For K2PdCl4 (P4/mmm), the share of Cl replaced by Br is to be found at which the mean nearest-neighbour distance equals 2.571 Å to within 0.007 Å. The question is answered by calculations with PBEsol, using VASP 6.6.1. No settings other than 0, 25, 75 and 100 % were considered in the calculations.

The value obtained in the first run, at 75 %, is 2.619 Å.
The value is too high. Since one run does not show which way to go, a second run is made at 25 %. It gives 2.575 Å.
The deviation from the target is within the tolerance. The search was therefore closed.